Objective: find the biaxial strain in the (001) plane at which the volume per atom of HfTiSi2 (Pmn2_1) reaches 15.11 Å³ within 0.03 Å³. Each run is a PET-OMAD-S calculation in UPET 0.3.1. Runs are available only at the following settings: -2.25, -1.5, -0.75 and 0 %.

At 0 %, the calculated value is 15.62 Å³. Because stretching a crystal usually gives it more volume, and the value obtained so far is too high, the search moves to −0.75 %. This run gives 15.45 Å³.

A straight line through the two most recent results crosses the target at approximately −2.25 %. Calculated at −2.25 %: 15.11 Å³. This meets the target: at −2.25 % the value is 15.11 Å³. The search used three runs.